# The volume per atom of Zn8SeS7 (Pm) as a function of strain along [010] under uniaxial stress

We look for the strain along [010] under uniaxial stress at which the volume per atom of Zn8SeS7 (Pm) reaches 20.36 Å³, within 0.01 Å³, using Stillinger-Weber in LAMMPS. Any run has to use one of -1.5, 0, +1.5 and +3 %.

We start at 0 % and obtain 20.26 Å³. So far the result is too low. Given that stretching a crystal usually gives it more volume, +1.5 % is the natural next step, and it gives 20.35 Å³. The target of 20.36 Å³ is thus met within the tolerance after two runs.